The search covers 11 crystals that contain silicon. Sought: an effective hole mass of 0.54 mₑ within 0.06 mₑ, calculated with WC in SIESTA, one candidate per run. Band gap of each candidate, from earlier calculations:

| candidate | structure | band gap (eV) |
|---|---|---|
| SiC | zinc blende | 1.3 |
| Zn2SiSnN4 | Pc | 1.4 |
| Ti3Si3N8 | Pm | 1.7 |
| Si3SnO8 | C2/m | 2.9 |
| CaSiO3 | cubic perovskite | 3.7 |
| Zn4Si2GeSnN8 | P1 | 1.9 |
| HfTiSiGeO8 | I-4m2 | 2.8 |
| MgCdSi2As4 | I-4 | 1.0 |
| HfSiC2 | P3m1 | 1.2 |
| In2SiGeO7 | Cm | 2.3 |
| MgHgSi2S6 | R3 | 1.3 |

Earlier results for crystals that contain silicon show that a larger band gap mostly goes with a larger effective hole mass. This guides the choice of the next candidate.

First candidate: MgCdSi2As4, with an effective hole mass of 0.18 mₑ.

Being below the target, this result points to a crystal with a larger band gap. Zn2SiSnN4, whose band gap is 1.4 eV, gives 0.52 mₑ.

This crystal is the one sought. Search complete.